### Finding the share of Ga replaced by In at which GaP (wurtzite) reaches a set lattice parameter c

At which share of Ga replaced by In does the lattice parameter c of GaP (wurtzite) come to 6.5675 Å? The tolerance is 0.0200 Å. Runs are done with PET-OMAD-S in UPET 0.3.1. Calculations can be done for 0, 33.3, 50, 83.3 and 100 % and for no other settings.

First setting 33.3 %. The value comes out as 6.4664 Å.

Below target. With one point the trend is unknown, so 83.3 % is tried next. Result: 6.7306 Å.

By a straight line through the last two results, the target lies near 52 %. 50 % is the closest setting available. It yields 6.5573 Å.

This is close enough. The search is complete after three runs.